Looking for the right effective hole mass among crystals of space group Cm

We are looking for a crystal with an effective hole mass of 3.18 mₑ, within 0.08 mₑ, among 9 crystals of space group Cm. The effective hole mass of each candidate is calculated with r2SCAN in VASP, one by one. The atomic positions and cell shapes come from an earlier relaxation with PBEsol. Previous calculations provide a starting point: the minimum direct gap of each candidate, shown here.

| candidate | minimum direct gap (eV) |
|---|---|
| Ge5Te4S | 0.47 |
| Cs3Bi7Se12 | 0.85 |
| Si3PbC4 | 1.88 |
| Si3GeC4 | 3.16 |
| NbVWO8 | 2.21 |
| Hf3TeSe4S | 1.37 |
| Si3SnC4 | 2.69 |
| AlGaIn4N6 | 0.76 |
| Al2GaInO6 | 3.52 |

Earlier results for crystals of space group Cm offer a useful guide: those with a larger minimum direct gap mostly have a larger effective hole mass as well.

The search begins with Cs3Bi7Se12, giving 0.32 mₑ.

Since the value falls short, we look for a larger minimum direct gap and choose Al2GaInO6, with 3.52 eV. Its result is 3.23 mₑ.

The answer is Al2GaInO6, at 3.23 mₑ, found in two runs.